**A crystal with the wanted Fermi velocity among crystals of space group Cmmm**

Which of 9 crystals of space group Cmmm has a Fermi velocity of 4.4 ×10⁵ m/s, within 0.1 ×10⁵ m/s? We calculate the Fermi velocity for one candidate at a time, with r2SCAN+rVV10 in VASP. Earlier calculations have already provided the mean nearest-neighbour distance of every candidate:

```
candidate,mean nearest-neighbour distance (Å)
ZrHf,3.085
TaSi,2.582
NbSi,2.593
TiW,2.730
TiMo,2.658
Nb3Pd,2.776
ZrSi,2.727
Nb3Au,2.805
AlW,2.689
```

The choice is guided by earlier results for crystals of space group Cmmm: there, a larger mean nearest-neighbour distance mostly means a lower Fermi velocity.

1. Run 1, TaSi: 8.9 ×10⁵ m/s.
2. Above target. The next candidate, Nb3Au, has a larger mean nearest-neighbour distance of 2.805 Å and gives 4.6 ×10⁵ m/s.
3. This is too high, so next is a crystal with a larger mean nearest-neighbour distance: ZrHf, with 3.085 Å. It gives 3.7 ×10⁵ m/s.

The search has ended without a match. The results so far and the search rule put the wanted mean nearest-neighbour distance between 2.805 Å and 3.085 Å, but no untried candidate falls in that range. The closest result came from Nb3Au, with 4.6 ×10⁵ m/s.